Calculations with rigid-ion Morse in LAMMPS determine the shear strain between [1-100] and [11-20] at which Ti2CoNiO6 (R3) has a mean nearest-neighbour distance of 1.9225 Å, to within 0.0007 Å. Runs are available only at 0, +2.25, +4.5 and +6.75 %.

First run, at 0 %: 1.9268 Å.
Run one sat at the edge of the available settings and came out too high. With one side left to search, +4.5 % is next. Result: 1.9177 Å.
A straight line through the last two runs reaches the target at about +2.1 %. The nearest available setting, +2.25 %, gives 1.9221 Å.
The target is 1.9225 Å, and this result is within tolerance. The search ends after three runs.